To establish the pressure that gives KTaS3 (R3m) a lattice parameter c of 8.3098 Å (tolerance 0.0100 Å), a series of PBEsol calculations was performed with CP2K 2026.2. Runs are available at 0, 2, 4 and 6 GPa and at no other settings.

The search started at 0 GPa, where the value obtained was 8.4073 Å. The current result was too high, and given that pressure usually shortens the lattice parameters, the appropriate next setting was 2 GPa. This run returned 8.3133 Å. The result is within the tolerance, and no further runs were needed. In total the search took two runs.